**Finding a target density among crystals that contain germanium**

The goal is a density of 5.83 g/cm³, with a tolerance of 0.10 g/cm³. We go through 12 crystals that contain germanium one at a time and calculate the density with rVV10 in Quantum ESPRESSO.

The table below lists the known mean atomic mass for every candidate.

\begin{tabular}{lr}
\hline
candidate & mean atomic mass (u) \\
\hline
Ge2SeS (Pmn2\_1) & 64 \\
Ge2BiAsSe5 (P3m1) & 92 \\
GeBi3SbSe7 (P3m1) & 115 \\
Si7Ge2C5 (R3m) & 29 \\
GeTe (rock salt) & 100 \\
Ca2GeSnF8 (P4mm) & 35 \\
In3GeSbSe7 (P3m1) & 91 \\
Ge2SnPbSe4 (Pm) & 98 \\
GeSnTeSe (Pm) & 99 \\
GeBi3SbS7 (P3m1) & 87 \\
Sc3GeSbSe7 (P3m1) & 74 \\
Ge2Bi2Te5 (P-3m1) & 133 \\
\hline
\end{tabular}

Earlier results for crystals that contain germanium show that those with a higher mean atomic mass mostly have a higher density. This guides the choice of the next candidate.

First, we calculate Si7Ge2C5 and obtain 3.40 g/cm³.

Since the value is too low, the next choice is GeTe, with a higher mean atomic mass of 100 u. The calculation returns 5.87 g/cm³.

The search therefore ends with this crystal as the one sought.